The target is an elastic constant C33 of 68 GPa, within 2 GPa, and the candidates are 14 crystals of space group P6_3mc. Calculations with Stillinger-Weber in LAMMPS are run for one of them at a time. The table below gives the mean nearest-neighbour distance of the candidates, as found in earlier calculations.

```
candidate,mean nearest-neighbour distance (Å)
Zn2CdS3,2.36
ZnHgS2,2.39
HgS,2.54
ZnHgSe2,2.50
Zn3HgTe4,2.66
CdS,2.53
ZnSe,2.45
Hg2SeS,2.56
Zn2CdTe3,2.66
ZnS,2.34
ZnHg3S4,2.42
Zn2HgTe3,2.66
HgZnTe2,2.68
CdHgS2,2.53
```

Earlier results for crystals of space group P6_3mc show that those with a larger mean nearest-neighbour distance mostly have a lower elastic constant C33, and this guides the choice. The first candidate is ZnSe, and its elastic constant C33 comes out as 103 GPa. That is too high, so we turn to a crystal with a larger mean nearest-neighbour distance: Zn3HgTe4, whose mean nearest-neighbour distance is 2.66 Å. It gives 77 GPa. We are above the target, so we move to a larger mean nearest-neighbour distance and take HgZnTe2 (2.68 Å). The result is 69 GPa. This is the crystal we were looking for, and the search ends here.